How to screen films with (100) faces for a target ionisation energy

In this example, the question is which of 10 films with (100) faces has an ionisation energy of 5.8 eV, within 0.1 eV. We calculate the ionisation energy for one candidate at a time, using HSE06@PBE in GPAW. Before these calculations, the crystal structures had been relaxed with r2SCAN. From earlier calculations we already know the band gap of each candidate. The table lists them.

| candidate | crystal structure | film | band gap (eV) |
|---|---|---|---|
| AlGa2N3(100) | Imm2 | 9.5 Å | 3.2 |
| Ga2InAs2P(100) | Imm2 | 8.1 Å | 1.8 |
| CaSO4(100) | Cmcm | 10.5 Å | 7.5 |
| SiO2(100) | rutile | 10.5 Å | 6.7 |
| Al2GaSb2As(100) | Imm2 | 8.6 Å | 1.5 |
| AlInAsP(100) | Pmn2_1 | 6.1 Å | 1.3 |
| YAl2N3(100) | P2_1/m | 11.1 Å | 0.7 |
| InCl(100) | Cmcm | 6.4 Å | 2.5 |
| ZrHfS4(100) | I-4m2 | 10.1 Å | 2.0 |
| AlGa2Sb3(100) | I-4m2 | 4.4 Å | 1.6 |

Among films with (100) faces, those with a larger band gap have mostly shown a higher ionisation energy in earlier results. That rule guides the choice here.

The first candidate is CaSO4(100), and its ionisation energy comes out as 8.7 eV. The value lies above the target. A crystal with a smaller band gap is therefore next: InCl(100), whose band gap is 2.5 eV. It gives 5.7 eV. This is the crystal we were looking for, so the search is finished.